Si3SnC2 (P3m1): density controlled by biaxial strain in the (0001) plane

Target: a density of 3.92 g/cm³ ± 0.02 g/cm³ for Si3SnC2 (P3m1). Setting varied: biaxial strain in the (0001) plane. Method: PBE, run in the unnamed code. Runs are possible only at the following settings: -2.4, -1.2, 0, +1.2 and +2.4 %.

The search starts at −2.4 %, which gives 4.07 g/cm³. So far the value is too high, and stretching a crystal usually lowers its density. Hence the next run uses −1.2 %. Result: 3.99 g/cm³. By a straight line through the last two points, the target lies at about −0.1 %. 0 % is nearest and gives 3.92 g/cm³. This matches the target of 3.92 g/cm³ within the tolerance, so the search ends after three runs.